## Candidates among crystals that contain potassium for a required density

For 12 crystals that contain potassium, the density is computed one by one with PBE using the unnamed code, until a value of 4.33 g/cm³ within 0.20 g/cm³ is found.

The mean atomic mass of each candidate is already known and is listed below.

```
candidate	mean atomic mass (u)
K2Nb2O (P-3m1)	56.0
KMo (CsCl type)	67.5
KIr (Fd-3m)	115.7
KI (WC type)	83.0
KBr (rock salt)	59.5
KMo2 (Pnnm)	77.0
KRu (CsCl type)	70.1
K5P3 (P6/mmm)	36.1
KRu (P4/mmm)	70.1
KAl2 (rutile)	31.0
K2Ta (cubic Laves)	86.4
KF (P-1)	29.0
```

Earlier results for crystals that contain potassium show that a higher mean atomic mass mostly goes with a higher density. This is used to guide the choice of candidates. A first calculation is made for K2Nb2O, giving 3.45 g/cm³. Since the result is too low, a higher mean atomic mass is required. The candidate KMo (67.5 u) gives 4.35 g/cm³. This is the crystal that was sought, and the search ends after two runs.